Target: a maximum zone-centre phonon frequency without LO shift of 781.4 cm⁻¹, within 20.0 cm⁻¹, from a pool of 14 crystals that contain barium. Each run covers one candidate, using PBEsol in the unnamed plane-wave code. Known values of the bulk modulus, taken from earlier calculations, are given for all candidates in the table.

| candidate | bulk modulus (GPa) |
|---|---|
| KBaTi2O6 (Fm-3m) | 168.28 |
| Ba3MoO6 (C2/m) | 98.33 |
| BaSrHfTiO6 (Pmmm) | 175.69 |
| Ba2RuSnO6 (Fm-3m) | 156.38 |
| BaZrS3 (Pnma) | 55.30 |
| BaMnF6 (Fm-3m) | 45.92 |
| Ba2SrCaAg4Bi4 (C2/m) | 41.09 |
| BaNiIr2 (R3m) | 109.14 |
| Ba4Zr3SnO12 (P4/mmm) | 160.19 |
| Ba3Au2O6 (I4/mmm) | 102.88 |
| BaLiAgGeSe4 (I-4) | 39.12 |
| BaSrHf2O6 (Fm-3m) | 170.35 |
| Ba2Nb2O7 (C2/m) | 53.47 |
| Ba2Fe2Se2Cl2O (I4/mmm) | 61.03 |

The choice is guided by earlier results for crystals that contain barium: where the bulk modulus is higher, the maximum zone-centre phonon frequency without LO shift is mostly higher as well.

1. Starting from Ba4Zr3SnO12, the calculated maximum zone-centre phonon frequency without LO shift is 719.4 cm⁻¹.
2. Below target, so we choose a higher bulk modulus. BaSrHfTiO6 (175.69 GPa) gives 789.3 cm⁻¹.

With this result, the crystal that was looked for is found after two runs.